Searching among crystals of four elements for a crystal with a chosen minimum direct gap

Among 14 crystals of four elements, one with a minimum direct gap of 2.8 eV within 0.1 eV is sought. The calculations use PBEsol in VASP, one candidate at a time. Earlier calculations already provide formation energy for all candidates, summarised in this table.

| candidate | structure | formation energy (eV/atom) |
|---|---|---|
| Li2In2Te3S | C2 | −0.6607 |
| La2MgSiO6 | R-3 | −3.3058 |
| KLiI2O8 | R-3m | −0.7329 |
| SrCaTi2O6 | Amm2 | −3.2532 |
| Lu3GeN3O2 | Fmm2 | −1.9145 |
| YGaIn2N4 | I-4 | −0.5058 |
| K2Y2S3O | Pm | −2.1122 |
| Ga4SbAsP2 | Cm | −0.2602 |
| CaZnSbF | P4/nmm | −1.7223 |
| Na2YSe2F | Cmmm | −1.8861 |
| Mg2Sn2SeS3 | Pm | −0.8720 |
| Y2Sc2InN5 | C2/m | −1.5143 |
| Na4ZnAsP | R3m | −0.3658 |
| Al2GaInN4 | I-4 | −0.8848 |

Guiding the choice is a rule from earlier results for crystals of four elements: as formation energy rises, minimum direct gap mostly falls. For the first candidate, La2MgSiO6, the minimum direct gap comes out at 4.2 eV. Since the result is too high, K2Y2S3O is chosen next for its higher formation energy of −2.1122 eV/atom, and it gives 2.2 eV. Since the result is too low, SrCaTi2O6 is chosen next for its lower formation energy of −3.2532 eV/atom, and it gives 2.4 eV. After three runs, the search has not found the wanted crystal. The results so far, together with the rule that guided the search, place its formation energy between −3.3058 eV/atom and −3.2532 eV/atom, yet none of the untried candidates falls in that range. The closest result came from SrCaTi2O6, with 2.4 eV.